### Finding the share of Al replaced by Ga that gives Al3InO6 (R3) a set mean nearest-neighbour distance

Target: a mean nearest-neighbour distance of 1.9370 Å for Al3InO6 (R3), within 0.0030 Å. Calculations with SevenNet-l3i5 in SevenNet 0.13.0 search over share of Al replaced by Ga. The search is limited to runs at 0, 33.3, 66.7 and 100 %.

The search starts at 100 % and gets 1.9754 Å. The first run used the extreme setting and gave a value that is too high, so only settings on one side remain. The next is 33.3 %, which gives 1.9365 Å. The result lies within tolerance, and the search is complete after two runs.